For AlGa2In2P5 (R3m), we need the pressure at which its lattice parameter c comes to 49.297 Å within 0.020 Å. We find it with MACE-MPA-0 runs in MACE. Only the settings 0, 0.5, 1 and 1.5 GPa are available for runs.

The first run, at 0 GPa, gives 49.400 Å. So far the result is too high. Given that pressure usually shortens the lattice parameters, 1 GPa is the natural next step, and it gives 49.193 Å. The linear estimate from the last two runs is about 0.50 GPa. At 0.5 GPa, the nearest setting available, the result is 49.295 Å. That is close enough to the target of 49.297 Å, and the search stops here.